Using PBE in VASP, we seek the strain along [0001] under uniaxial stress for which the density of Co2Pd (CdI2 type) comes to 9.897 g/cm³, allowing a tolerance of 0.008 g/cm³. Only the settings -1.5, -0.75, 0, +0.75 and +1.5 % were available for the calculations, and any answer must be drawn from them.

Starting at +0.75 %, the calculation returns 9.836 g/cm³. The value so far was too low. Because stretching a crystal usually lowers its density, the next run used −0.75 %, which gave 9.913 g/cm³.

The target lies between the results at −0.75 % and +0.75 %, so the next run is at 0 %, between the two. It gives 9.875 g/cm³. Neither −0.75 % nor 0 % meets the target within the tolerance, even though these neighbouring settings give results on either side of 9.897 g/cm³. The smaller deviation belongs to −0.75 %, which gives 9.913 g/cm³, while a straight line between the two results reaches the target near −0.43 %.

Taken together, the runs form the sequence shown in the table below, from first to last.

<table>
<tr><th>strain (%)</th><th>density (g/cm³)</th></tr>
<tr><td>0.75</td><td>9.836</td></tr>
<tr><td>−0.75</td><td>9.913</td></tr>
<tr><td>0</td><td>9.875</td></tr>
</table>